# A search over crystals that contain sulfur for a given bulk modulus

The task is to find, among 12 crystals that contain sulfur, a crystal with a bulk modulus of 62.09 GPa, within 0.90 GPa. Candidates are calculated one after another with Stillinger-Weber in LAMMPS 22 Jul 2025. Earlier calculations give the volume per atom for each candidate, as shown below.

<table>
<tr><th>candidate</th><th>structure</th><th>volume per atom (Å³)</th></tr>
<tr><td>Hg5TeSeS3</td><td>R3m</td><td>27.17</td></tr>
<tr><td>Zn2Cd2HgSe3S2</td><td>Cm</td><td>24.53</td></tr>
<tr><td>Cd4TeSeS2</td><td>Pmm2</td><td>27.65</td></tr>
<tr><td>Cd8Te4SeS3</td><td>P3m1</td><td>29.53</td></tr>
<tr><td>ZnCdHg2S4</td><td>P3m1</td><td>23.58</td></tr>
<tr><td>Zn2Cd2TeSe2S</td><td>P3m1</td><td>25.75</td></tr>
<tr><td>Zn2CdHgS4</td><td>P1</td><td>22.26</td></tr>
<tr><td>Zn2Cd2TeSe2S</td><td>P2</td><td>25.86</td></tr>
<tr><td>CdHgSeS</td><td>R3m</td><td>26.37</td></tr>
<tr><td>Zn4TeSe2S</td><td>P-42m</td><td>23.56</td></tr>
<tr><td>CdHg2Se2S</td><td>Imm2</td><td>26.97</td></tr>
<tr><td>Hg3SeS2</td><td>P3m1</td><td>26.07</td></tr>
</table>

Earlier results for crystals that contain sulfur show that those with a larger volume per atom mostly have a lower bulk modulus. This guides the choice of the next candidate.

Starting with CdHg2Se2S, the bulk modulus is found to be 55.99 GPa. This is too low, so a crystal with a smaller volume per atom is chosen next: Zn2Cd2TeSe2S (P3m1), with a volume per atom of 25.75 Å³. It gives 66.86 GPa. The last two results indicate, by a linear estimate, a volume per atom of roughly 26.29 Å³. Among those left, CdHgSeS with 26.37 Å³ is nearest, and its result is 57.38 GPa. According to a straight line through the last two points, the target lies at a volume per atom of about 26.06 Å³. The remaining candidate closest to this is Hg3SeS2 (26.07 Å³), giving 62.35 GPa. This agrees with the target of 62.09 GPa within the tolerance, which identifies the crystal sought after four runs.